The question addressed here is which of 11 crystals of the CdI2 type reaches a density of 15.74 g/cm³, allowing a deviation of 0.40 g/cm³. Candidates were calculated singly with MACE-MPA-0 in MACE. For every candidate, the mean atomic mass is known beforehand and given below.

```
candidate	mean atomic mass (u)
SnTe2	124.6
Co2Pd	74.8
NbCo2	70.3
Ti2N	36.6
Al2Ni	37.6
Co2Cu	60.5
Co2Ni	58.9
TiMo2	79.9
NbRe2	155.1
CoNi2	58.8
Rh2Ir	132.7
```

Within crystals of the CdI2 type, the mean atomic mass and the density have mostly risen together in earlier results, those with a higher mean atomic mass having a higher density. The next candidate is chosen accordingly.

A first calculation on Co2Ni yields 8.93 g/cm³. The value lies below the target. SnTe2, whose mean atomic mass is higher at 124.6 u, is therefore calculated next and gives 6.61 g/cm³. Contrary to the rule of thumb, the result for SnTe2 moved away from the target, so the mean atomic mass is evidently not the only factor. The search continues. As the result falls short of the target, the search moves to a higher mean atomic mass. The next candidate, NbRe2 (155.1 u), yields 15.56 g/cm³. The result falls within the tolerance, so this crystal is the one that was looked for, and the search ends after three runs.